I want to find the biaxial strain in the (001) plane at which Ba3Ti2TaO9 (P4/mmm) has an in-plane stress of 7.233 GPa, within 0.800 GPa. For this, I run PBEsol calculations in VASP. I can run the calculations only at the following settings: -2, -1, +1 and +2 %.

At −1 %, the first calculation yields −4.015 GPa. The result so far is too low. Since more stretching needs more tensile stress, I move to +1 %, which gives 3.606 GPa. The linear estimate from the last two runs is about +2.0 %. The closest setting is +2 %. It gives 6.852 GPa. This is within the tolerance, so I stop here.